Which of 10 crystals that contain titanium attains a formation energy of −2.81 eV/atom, within a tolerance of 0.10 eV/atom? Candidates are calculated in turn, at the HSE06 level in the unnamed plane-wave code. For each candidate, the mean atomic mass is available beforehand, as shown below.

```json
[
  {"candidate": "HfTi2NiSi4", "structure": "Pm", "mean atomic mass (u)": 55.66},
  {"candidate": "Ti3Cu2W", "structure": "P4/mmm", "mean atomic mass (u)": 75.76},
  {"candidate": "TiCu4Ag", "structure": "F-43m", "mean atomic mass (u)": 68.32},
  {"candidate": "Ti3Co4Pt", "structure": "R-3m", "mean atomic mass (u)": 71.80},
  {"candidate": "TiCu2", "structure": "P6/mmm", "mean atomic mass (u)": 58.32},
  {"candidate": "Ti2Ta", "structure": "Cmcm", "mean atomic mass (u)": 92.23},
  {"candidate": "ZrTiO2", "structure": "P321", "mean atomic mass (u)": 42.77},
  {"candidate": "Ti3SnO8", "structure": "Immm", "mean atomic mass (u)": 32.53},
  {"candidate": "TiNbAl4", "structure": "Amm2", "mean atomic mass (u)": 41.45},
  {"candidate": "Ti3Pd", "structure": "Pm-3n", "mean atomic mass (u)": 62.51}
]
```

For crystals that contain titanium, previous results indicate that the formation energy tends to be higher when the mean atomic mass is higher. This tendency informs which candidate is tried.

For TiNbAl4, the first crystal calculated, the formation energy is −0.46 eV/atom.

To lower the result, a candidate with a lower mean atomic mass is needed, and Ti3SnO8 (32.53 u) is calculated next, giving −2.79 eV/atom.

The result agrees with the target of −2.81 eV/atom to within the tolerance, so this crystal is the one required.